Screening crystals of space group P3m1 by maximum zone-centre phonon frequency without LO shift

Which of 11 crystals of space group P3m1 has a maximum zone-centre phonon frequency without LO shift of 156.50 cm⁻¹, within 10.00 cm⁻¹? We calculate the maximum zone-centre phonon frequency without LO shift with PBE+D3(BJ) in VASP, one candidate at a time.

Earlier calculations give the mean nearest-neighbour distance for every candidate, as shown in the following table.

\begin{tabular}{lr}
\hline
candidate & mean nearest-neighbour distance (Å) \\
\hline
TiSnS4 & 2.4966 \\
NaLiNbSe2 & 2.6521 \\
ZnPbNCl & 2.1260 \\
Be2AsI & 2.2506 \\
ScInGeS & 2.5919 \\
Mo2TeSe3 & 2.5624 \\
GaSbAs2 & 2.5382 \\
Ga4TeSeS2 & 2.4438 \\
Sr2I3Br & 3.2064 \\
GaIn3S4 & 2.4886 \\
In8TeSe4S3 & 2.6395 \\
\hline
\end{tabular}

Earlier results for crystals of space group P3m1 show that those with a larger mean nearest-neighbour distance mostly have a lower maximum zone-centre phonon frequency without LO shift. We use this to guide the choice of the next candidate. A first calculation for Be2AsI gives 615.84 cm⁻¹. Too high. The next choice is Sr2I3Br, with a larger mean nearest-neighbour distance of 3.2064 Å, and it yields 156.03 cm⁻¹. This result meets the tolerance, so this crystal is the one we wanted.